One candidate at a time, r2SCAN calculations in VASP give the maximum gap near the Fermi level of 11 point defects in crystals that contain gallium, with the aim of reaching 0.7 eV within 0.1 eV. For each candidate, the distance to the site's neighbours is already known from earlier calculations and is given below.

```
candidate,crystal structure,defect,mean distance to neighbours (Å)
GaIn3N4,Pm,"Cd-doped, cell of 32 atoms",2.2663
AlGa2As3,P6_3mc,"Cd-doped, cell of 36 atoms",2.6018
AlGaInAs3,P3m1,"Pb-doped, cell of 24 atoms",2.7333
AlGaInSb3,Cm,"Mg-doped, cell of 24 atoms",2.7773
GaAl3N4,Cm,"Ge-doped, cell of 32 atoms",1.9995
Ga2B3N5,Cm,"Sn-doped, cell of 30 atoms",2.0505
GaN,zinc blende,"Li-doped, cell of 32 atoms",2.0593
Al2Ga3As5,R3m,"P-doped, cell of 30 atoms",2.3849
AlGaB4N6,Pm,"Si-doped, cell of 24 atoms",1.7805
AlGa3P2N2,Cm,"S-doped, cell of 32 atoms",2.3947
ScZnGaO4,R3m,"P-doped, cell of 28 atoms",2.4607
```

Since earlier results for point defects in crystals that contain gallium show that those with a larger distance to the site's neighbours mostly have a smaller maximum gap near the Fermi level, the distance to the site's neighbours of each candidate offered a guide to where its maximum gap near the Fermi level would lie.

1. Starting with P-doped ScZnGaO4, the calculation gives 1.0 eV.
2. The result is too high. Turning to a larger distance to the site's neighbours, the next candidate is Cd-doped AlGa2As3 (2.6018 Å), which gives 0.9 eV.
3. This is too high, so a crystal with a larger distance to the site's neighbours is next: Pb-doped AlGaInAs3, whose distance to the site's neighbours is 2.7333 Å. It gives 0.3 eV.

Taken together, the results so far and the rule that guided the search place the distance to the site's neighbours of the wanted crystal between 2.6018 Å and 2.7333 Å. None of the candidates still untried falls within that interval, so the search ends here after three runs. The closest result was that of Cd-doped AlGa2As3, at 0.9 eV.